This section looks for the pressure that gives ScRu (CsCl type) a Fermi velocity of 5.3 ×10⁵ m/s, within 0.1 ×10⁵ m/s. All runs use PBEsol in VASP 6.6.1. Calculations are available only at 0, 4, 8, 12 and 16 GPa.

Run 1 is at 12 GPa and gives 5.8 ×10⁵ m/s. This is above the target. A second point is needed to see the trend. At 4 GPa the value is 5.5 ×10⁵ m/s.

By a straight line through the last two results, the target lies at about -1.3 GPa. Of the available settings, 0 GPa is nearest. It yields 5.3 ×10⁵ m/s. This is within the tolerance. The search ends here.